At what share of Se replaced by Te does the volume per atom of In2SeS (R3m) reach 29.73 Å³, within 0.20 Å³? Calculations with r2SCAN+D4 in the unnamed code answer this. For this search, the available settings are 0, 33.3, 66.7 and 100 %. Values in between cannot be calculated.

Run one is at 33.3 %. It yields 29.37 Å³.

Below target. To learn which way to move, a second run is made at 66.7 %. It gives 30.39 Å³.

So no available setting works. The neighbours 33.3 % and 66.7 % bracket 29.73 Å³, but both results fall outside the tolerance. 33.3 % is closest, with 29.37 Å³. A straight line through the two results meets the target at roughly 45 %.